Share of Zn replaced by Mg as a means of setting the volume per atom of ZnAlSbTe (R3m)

We seek the share of Zn replaced by Mg at which the volume per atom of ZnAlSbTe (R3m) equals 30.9 Å³ to within 0.1 Å³. The calculations use WC as implemented in SIESTA. Runs are limited to 0, 33.3, 66.7 and 100 %, and no intermediate settings are available.

Starting at 100 %, we obtain 31.8 Å³. At the extreme setting used first, the value was too high. Settings on one side are therefore the only ones left, and 66.7 % was tried next. It gave 30.9 Å³. The deviation from the target is now within the tolerance. In all, two runs were made.